For Ta2NbN3 (R32), we seek the biaxial strain in the (10-10) plane at which the density equals 12.62 g/cm³ within 0.03 g/cm³, using SevenNet-l3i5 calculations in SevenNet. For reference, the available settings are -1.6, -0.8, 0, +0.8 and +1.6 %, and no others.

We begin at 0 %, which gives 12.50 g/cm³. It is known that stretching a crystal usually lowers its density. With the current value too low, the next setting to try is -1.6 %, which yields 12.75 g/cm³. A linear estimate from the last two runs puts the target near -0.77 %. The closest setting that can be used is -0.8 %, and it gives 12.63 g/cm³. That is close enough to the target of 12.62 g/cm³, and the search stops here.